Screening crystals of four elements for a given minimum direct gap

Aim: among 10 crystals of four elements, find one with a minimum direct gap of 2.072 eV (tolerance 0.060 eV). Each candidate is calculated in turn with PBEsol, using VASP.

Mean nearest-neighbour distance for each candidate, from earlier calculations:

| candidate | mean nearest-neighbour distance (Å) |
|---|---|
| LiNbBi2O6 (Pm) | 2.0173 |
| Ba2SrTi3O9 (P4/mmm) | 2.1304 |
| SiGeSnS6 (P2) | 2.1976 |
| Al3Ga5As4P4 (Cm) | 2.3829 |
| ZnBe2Cd2Te5 (R3m) | 2.5489 |
| MgScS2I (I-4m2) | 2.5481 |
| BaSr2Ti3O9 (P4/mmm) | 2.1139 |
| AlGaAsP (Pm) | 2.3921 |
| Li6SbAsO8 (P2) | 1.9382 |
| Mg2ZnSnO4 (I4mm) | 2.0726 |

For crystals of four elements, a larger mean nearest-neighbour distance has mostly gone with a smaller minimum direct gap in earlier results. This guides the choice here. The first crystal calculated is Mg2ZnSnO4, giving 2.256 eV. Since the last result is too high, tried Ba2SrTi3O9 (a larger mean nearest-neighbour distance, 2.1304 Å) and got 1.955 eV. The last two results, joined by a straight line, meet the target at a mean nearest-neighbour distance of about 2.1079 Å. Of the remaining crystals, BaSr2Ti3O9 (2.1139 Å) is closest. It gives 2.065 eV. This is the crystal sought (target 2.072 eV). Search stopped after three runs.